This example shows how to search 9 crystals of space group R-3m that contain aluminium for a transverse speed of sound of 2.883 km/s, to within 0.050 km/s, by calculating the transverse speed of sound of one candidate at a time with SevenNet-0 in SevenNet 0.13.0.

The table below lists the mean nearest-neighbour distance of each candidate, taken from earlier calculations.

| candidate | mean nearest-neighbour distance (Å) |
|---|---|
| Al4CoAgRu2 | 2.49 |
| AlCu | 2.60 |
| Al4AgRhRu2 | 2.56 |
| Al4AsP3 | 2.54 |
| Al5Ag2 | 2.81 |
| AlAuO2 | 1.99 |
| HfAlC2 | 2.21 |
| Al4NiAgRu2 | 2.51 |
| Mn5Al2 | 2.42 |

We can use earlier results for crystals of space group R-3m that contain aluminium here: those with a larger mean nearest-neighbour distance mostly have a lower transverse speed of sound, so this guides the choice. The first candidate is HfAlC2. Its transverse speed of sound comes out as 3.586 km/s. Too high. Following the rule of thumb, we move to a larger mean nearest-neighbour distance and try Al4CoAgRu2 (2.49 Å), which gives 2.598 km/s. Using a linear estimate from the last two results, the target should lie at a mean nearest-neighbour distance of about 2.41 Å. The nearest candidate left is Mn5Al2, at 2.42 Å, which gives 2.862 km/s. This is close enough, so this crystal is our answer after three runs.